Calculations with PBE in Quantum ESPRESSO 7.5 show at which strain along [11-20] under uniaxial stress the volume per atom of Cs4BaBr6 (R-3c) comes to 48.4 Å³, within 0.1 Å³. The available settings are 0, +1.2, +2.4 and +3.6 %. No others can be used.

The search begins at 0 %, with a result of 47.6 Å³.

A value that is too low calls for a change of setting. Since stretching a crystal usually gives it more volume, the change went toward +1.2 %. This gave 47.9 Å³.

A linear estimate from the last two runs points to about +3.2 %. We run the closest setting, +3.6 %, and get 48.4 Å³.

This is close enough to the target of 48.4 Å³. The search stops here.